### The longitudinal speed of sound of crystals that contain silver: a search for a target value

The task is to find, among 14 crystals that contain silver, a crystal with a longitudinal speed of sound of 3.232 km/s, give or take 0.070 km/s. Calculations with PET-MAD-S 1.6, carried out in UPET, are made for one candidate after another.

The mean atomic mass is already known for every candidate, and the table below lists it.

<table>
<tr><th>candidate</th><th>structure</th><th>mean atomic mass (u)</th></tr>
<tr><td>CuAg3Ge4P4S4</td><td>R3m</td><td>58.11</td></tr>
<tr><td>Ag6SnBi</td><td>Pmm2</td><td>121.86</td></tr>
<tr><td>AgSbS2</td><td>Pnma</td><td>73.44</td></tr>
<tr><td>NaAgBr2</td><td>P3m1</td><td>72.67</td></tr>
<tr><td>Na3LiAgBr2Cl3</td><td>Imm2</td><td>44.99</td></tr>
<tr><td>SrAgSi3</td><td>I4mm</td><td>55.95</td></tr>
<tr><td>Sr2Ag2BiAs</td><td>P-6m2</td><td>112.48</td></tr>
<tr><td>YAlAg2H8</td><td>I-4</td><td>28.31</td></tr>
<tr><td>ZrAg</td><td>P4/nmm</td><td>99.55</td></tr>
<tr><td>MgAl2AgAu2</td><td>P-3m1</td><td>96.68</td></tr>
<tr><td>BeAg2SnS4</td><td>I-4</td><td>58.96</td></tr>
<tr><td>AlAg</td><td>WC type</td><td>67.43</td></tr>
<tr><td>Ag3SbTe4</td><td>C2/m</td><td>119.47</td></tr>
<tr><td>Cs2YAgCl6</td><td>P4/mmm</td><td>67.53</td></tr>
</table>

For crystals that contain silver, earlier results suggest that the mean atomic mass and the longitudinal speed of sound tend to move in opposite directions: a higher mean atomic mass mostly comes with a lower longitudinal speed of sound. This guides the choice of candidates.

The first candidate is MgAl2AgAu2, and its longitudinal speed of sound comes out as 3.835 km/s. That result is too high, so a crystal with a higher mean atomic mass comes next: Ag6SnBi, whose mean atomic mass is 121.86 u. It gives 3.197 km/s. With that, the search is over, since this crystal matches the target within the tolerance after two runs.